### Searching crystals of space group R-3m for a target formation energy

The question here is which of 12 crystals of space group R-3m has a formation energy of −0.567 eV/atom, within 0.080 eV/atom. We calculate the formation energy one candidate at a time, with LDA in SIESTA 5.4.2.

The table below lists the mean atomic mass of each candidate, which is already known.

```
candidate,mean atomic mass (u)
AlNiCu6,58.4
NaScS2,33.0
V3Bi2,114.2
Zr4NbN5,52.8
MgPbS2,73.9
Al4NiRhRu2,59.0
YAlN2,36.0
AlSiTe,60.9
Li4Co3NiO8,24.5
TaV3N4,48.7
SrZrN2,51.7
GaAlSb2,85.1
```

Among crystals of space group R-3m, a higher mean atomic mass has mostly gone with a higher formation energy in earlier results, and the search uses this to choose candidates.

1. Our first calculation is for NaScS2, with a result of −2.012 eV/atom.
2. That is too low, so we move to a crystal with a higher mean atomic mass: MgPbS2, at 73.9 u. It gives −1.101 eV/atom.
3. We need to go up, so we try GaAlSb2, whose mean atomic mass of 85.1 u is higher. The calculation gives 0.015 eV/atom.

The search ends here without a match. Based on the results so far and the rule that guided the search, the wanted crystal should have a mean atomic mass between 73.9 u and 85.1 u, but none of the untried candidates falls in that range. The closest result came from MgPbS2, at −1.101 eV/atom.